For TaTe2 (C2/m), the volume per atom depends on the biaxial strain in the (001) plane. The aim is to find the setting that gives 25.87 Å³ within a tolerance of 0.05 Å³, and PBE+D3(BJ) calculations in VASP 6.6.1 are used for this. The settings at which a calculation may be performed are restricted to 0, +0.8, +1.6 and +2.4 %.

The first run, at 0 %, gives 25.21 Å³. It is known that stretching a crystal usually gives it more volume. With the current value too low, the setting is therefore moved to +0.8 %, and 25.55 Å³ is obtained. A straight line through the last two runs reaches the target at about +1.55 %. The nearest available setting is +1.6 %, which gives 25.89 Å³. This is within the tolerance, and the search is ended.

For reference, every run is summarized below in the order of execution.

| strain (%) | volume per atom (Å³) |
|---|---|
| 0 | 25.21 |
| 0.8 | 25.55 |
| 1.6 | 25.89 |